Finding the right biaxial strain in the (0001) plane for a chosen volume per atom in MoB2 (R-3m)

At which biaxial strain in the (0001) plane does the volume per atom of MoB2 (R-3m) reach 9.335 Å³, within 0.010 Å³? Calculations with PET-OMat-S in UPET 0.3.1 can answer this. Runs were possible at a fixed set of settings only. These were 0, +0.5, +1 and +1.5 %.

We start at 0 %. The result is 9.197 Å³. It is known that stretching a crystal usually gives it more volume. With the value too low, the search turns to +0.5 %. The result there is 9.263 Å³.

Fitting a straight line to the last two runs gives about +1.05 %. So the next run is at +1 %. It gives 9.329 Å³. That meets the target of 9.335 Å³, so the search is over.